## Tuning of AlB5P3N3 (Amm2) toward a target mean nearest-neighbour distance by means of the pressure

The pressure at which the mean nearest-neighbour distance of AlB5P3N3 (Amm2) reaches 1.616 Å, within 0.001 Å, is determined from calculations with PBE+D3(BJ) in VASP. Runs can be carried out at 0, 1.5, 3 and 6 GPa and at no other settings.

Starting at 3 GPa, the calculation yields 1.611 Å.

It is known that pressure usually brings the atoms closer together. With the value so far too low, 0 GPa was therefore calculated next, giving 1.616 Å.

The result therefore agrees with the target of 1.616 Å within the tolerance, so no further runs were made. In total, two runs were required.